In this part I wanted to find out which of 13 crystals that contain tantalum has a density of 14.74 g/cm³, within 0.30 g/cm³. I calculated the density for one candidate at a time with LDA in VASP 6.6.1.

Before calculating anything, I listed the known mean atomic mass of every candidate.

```
candidate            mean atomic mass (u)
Ta4Se7O (P3m1)                     107.72
TaAlCoPt (P4mm)                    115.49
TaNbN (P4/nmm)                      95.95
TaO2 (Pa-3)                         70.98
ZrTaSi4 (Pmma)                      64.09
TaNb2W2 (I4/mmm)                   146.89
Ta3W (Fm-3m)                       181.67
Ba2YTaO6 (C2/m)                     64.05
TaCo2 (cubic Laves)                 99.61
Ta3Ag3Sn2 (P4mm)                   137.98
HfTa3Si4 (Pm)                      104.21
TaInGe2O6 (Fm-3m)                   53.70
ScTaO4 (I-4m2)                      48.32
```

Among crystals that contain tantalum, a higher mean atomic mass mostly goes with a higher density, according to earlier results. This helped me decide which candidate to try. The search started with Ta4Se7O, whose density turned out to be 9.19 g/cm³. Because the result was too low, I looked for a higher mean atomic mass and chose Ta3W at 181.67 u. I got 18.04 g/cm³. From a linear estimate based on the last two results, the target should lie near a mean atomic mass of 154.10 u. The closest remaining candidate was TaNb2W2, at 146.89 u, which gave 14.82 g/cm³. That meets the target of 14.74 g/cm³ within the tolerance, so this is the crystal I wanted, found after three runs.